## Li2BiSbS4 (Pmma): pressure needed for a given lattice parameter b

Target: a lattice parameter b of 5.332 Å (within 0.002 Å) for Li2BiSbS4 (Pmma). The pressure is varied and each setting is calculated with r2SCAN in VASP. The answer is limited to the computed settings, which are 0, 0.5, 1 and 1.5 GPa.

Starting at 0 GPa, the run gives 5.352 Å.

The last result is too high. As pressure usually shortens the lattice parameters, the next candidate is 1 GPa, whose run gives 5.332 Å.

The result meets the target of 5.332 Å within the tolerance. The search is complete.